Problem: find the biaxial strain in the (001) plane for which the minimum direct gap of KTiCuN2 (P-4m2) equals 1.427 eV within a tolerance of 0.010 eV. Calculations use LDA in SIESTA. Consider only -0.5, 0, +0.5 and +1 %, since runs at any other setting are not possible here.

We begin at 0 % and obtain 1.365 eV.

The first value lies below the target. A second run at +1 % is needed to find the direction, and it yields 1.240 eV.

A linear estimate based on the last two runs gives about −0.50 %. At −0.5 %, the nearest available setting, the result is 1.431 eV.

The result is within the tolerance of the target value, so no further run is needed. The search took three runs.